The question addressed here is at which share of Sr replaced by Ca the density of SrO (rock salt) reaches 5.23 g/cm³, within 0.09 g/cm³, and it is answered by LDA calculations in SIESTA. Calculations are available only at 0, 25, 50, 75 and 100 %, so the answer can be given only in terms of these settings.

Starting at 25 %, the first run returns 4.88 g/cm³. This is too low, and a single run does not show in which direction the setting should move, so a second run is made at 50 %, giving 4.46 g/cm³.

A straight line through the last two runs reaches the target at about 4 %. The nearest available setting is 0 %, which gives 5.27 g/cm³. With this value inside the tolerance, the search is complete, having taken three runs in total.